At what biaxial strain in the (001) plane does the density of GeSn (zinc blende) come to 5.576 g/cm³, within 0.010 g/cm³? This is settled by calculations with r2SCAN in VASP. Runs could be performed at -1.6, -0.8, 0, +0.8 and +1.6 % and at no other settings.

The first run, at 0 %, gives 5.523 g/cm³. The result is too low, and because stretching a crystal usually lowers its density, the search moves to −0.8 %, where the value is 5.577 g/cm³. This lies within the tolerance, and the search ends after two runs. By interpolation between the runs, the setting for exactly 5.576 g/cm³ is about −0.785 %.